My aim is a crystal among 10 crystals that contain niobium with a Debye temperature of 339.17 K, give or take 8.00 K. I run SevenNet-0 calculations in SevenNet 0.13.0 for one candidate after another.

For each candidate, the volume per atom from earlier calculations is listed below.

| candidate | structure | volume per atom (Å³) |
|---|---|---|
| YNbO4 | P-1 | 12.92 |
| NbCrO4 | Cmcm | 13.34 |
| LiNbS2 | P-3m1 | 15.89 |
| TiNb3O8 | Cmmm | 11.90 |
| TiTaNbN3 | Amm2 | 10.72 |
| TaNbAsP | Pm | 17.01 |
| NbCuO3 | R-3c | 11.46 |
| Na2NbSbO6 | R-3 | 12.19 |
| TaNb3N4 | Imm2 | 10.95 |
| Ti3NbMn4 | Fmmm | 13.65 |

Earlier results for crystals that contain niobium indicate that the Debye temperature tends to be lower when the volume per atom is larger, so I chose candidates with this in mind.

1. The first candidate is TiNb3O8, with a Debye temperature of 532.38 K.
2. Since the result is too high, I moved to LiNbS2, whose volume per atom is larger at 15.89 Å³. The result is 350.57 K.
3. The value is above the target. I therefore chose TaNbAsP, with its larger volume per atom of 17.01 Å³, and got 334.13 K.

This crystal is the one that matches the target of 339.17 K, so the search is complete.